I wanted to find out which of 9 crystals of space group P6_3mc that contain sulfur had an effective hole mass of 0.748 mₑ, within 0.040 mₑ. The candidates were calculated one at a time with rev-vdW-DF2 in VASP. For each candidate, the band gap was known from earlier calculations. The values were as follows.

\begin{tabular}{lr}
\hline
candidate & band gap (eV) \\
\hline
ZnPbSeS & 0.57 \\
MgPbSeS & 1.30 \\
MgIn2S4 & 0.49 \\
GaInS2 & 0.87 \\
HgPbSeS & 0.56 \\
ZrS2 & 0.88 \\
PtS2 & 0.71 \\
SnS2 & 1.00 \\
SnSeS & 0.55 \\
\hline
\end{tabular}

Among crystals of space group P6_3mc that contain sulfur, a larger band gap had mostly come with a smaller effective hole mass in earlier results, so this trend was followed when picking candidates. First, MgPbSeS was calculated, giving an effective hole mass of 0.702 mₑ. The value was too low. The next candidate therefore had a smaller band gap: ZrS2, with 0.88 eV, which gave 0.766 mₑ. This was the crystal that was being looked for, so the search ended.